The share of Ti replaced by Hf is to be found at which ZrTi3O8 (Pm) has a lattice parameter c of 9.559 Å, within 0.020 Å. Calculations are done with LDA in VASP 6.6.1. Calculations are possible at 0, 33.3, 66.7 and 100 % and at no other setting.

A first run at 66.7 % gives 9.378 Å.
The result falls short of the target. To learn the direction, a second run is made at 100 %. It gives 9.569 Å.
This is close enough to the target. The search was completed in two runs.
Interpolation between runs puts exactly 9.559 Å at about 98.3 %.